We want the strain along [0001] under uniaxial stress at which NbPt6Mo (P-6m2) has a volume per atom of 15.51 Å³, give or take 0.01 Å³, and find it with rev-vdW-DF2 in CP2K. The runs are restricted to -2, -1, 0, +1 and +2 %. No other settings can be used.

Starting at 0 %, the result is 15.57 Å³.

The value so far is too high. Since stretching a crystal usually gives it more volume, the next run moves to -1 %, which gives 15.50 Å³.

This meets the target of 15.51 Å³ within the tolerance, so no further runs are needed.

If we interpolate between the runs, exactly 15.51 Å³ corresponds to about -0.86 %.